**Adjusting biaxial strain in the (110) plane to reach a target density in Ir (fcc)**

This search finds the biaxial strain in the (110) plane that brings the density of Ir (fcc) to 22.983 g/cm³, with a tolerance of 0.100 g/cm³. All runs were done with LDA in GPAW 26.7.0. Only the settings -3, -1.5, 0, +1.5 and +3 % can be used here, so any value in between has to be judged from these runs.

We start at 0 %. This gives 23.208 g/cm³.

At this point the result is too high. It is known that stretching a crystal usually lowers its density. Following that, the next run uses +1.5 %, and the value there is 22.709 g/cm³. Between the neighbouring settings 0 % and +1.5 % the result passes through the target of 22.983 g/cm³, but neither setting lands inside the tolerance. The best available is 0 %, giving 23.208 g/cm³. A straight-line estimate places the crossing near +0.7 %.